The in-plane stress of ScInO3 (R3c) depends on the biaxial strain in the (0001) plane. The setting at which it reaches -6.456 GPa, within 0.600 GPa, is located here by calculations with PBEsol in VASP 6.6.1. The available settings are restricted to -2, -1, +1 and +2 %, and no intermediate values can be computed.

The initial run is made at +2 %. It gives 6.282 GPa.

The value obtained so far is too high. Since more stretching needs more tensile stress, the next run is made at +1 %, which gives 3.195 GPa.

Drawing a straight line through the two most recent results, one expects the target at roughly -2.1 %. At -2 %, the nearest setting to this, the value is -6.672 GPa.

The deviation from the target is within the tolerance, and the search ends here.